The aim is to identify, among 14 crystals that contain zirconium, a crystal whose volume per atom is 18.373 Å³ within 0.300 Å³. Calculations with r2SCAN in the unnamed plane-wave code are performed on one candidate at a time. The mean atomic mass of each candidate is already known and is listed in the following table.

```
candidate      structure  mean atomic mass (u)
ZrNb3C4             Cmmm                 52.25
ZrHfSi2O8            I-4                 37.82
ZrTaSi2             R-3m                 82.09
Zr2RuN3            P-3m1                 54.26
Ba2ZrTaO6          Fm-3m                 64.28
ZrWGe2             P-6m2                105.08
ZrTiN             Pmn2_1                 51.03
ZrHf3Si4Se2S2       I4mm                 80.09
ZrTi2TaN4           P4mm                 52.99
ZrSi4GeO12          C222                 26.01
ZrHf3N4             Pmmm                 85.34
Zr2AlN              R-3m                 55.86
ZrNbB4              Pmmm                 37.90
Zr3Si             P4_2/n                 75.44
```

Prior results for crystals that contain zirconium suggest that the volume per atom is mostly larger where the mean atomic mass is higher, and the search makes use of this relation.

The first candidate is ZrSi4GeO12, and its volume per atom comes out at 15.682 Å³. The value lies below the target. The next candidate is therefore ZrNbB4, with a higher mean atomic mass of 37.90 u, and its calculation yields 9.732 Å³. The result for ZrNbB4 moved away from the target, contrary to the rule of thumb, which shows that the mean atomic mass does not determine the outcome alone. The search continues nonetheless. As the result is too low, ZrHf3N4 is chosen next, its mean atomic mass of 85.34 u being higher. It produces 11.709 Å³. This result is too low, so a crystal with a higher mean atomic mass is taken next: ZrWGe2, whose mean atomic mass is 105.08 u. It gives 18.516 Å³. Accordingly, this is the crystal sought, and no further candidates need to be examined.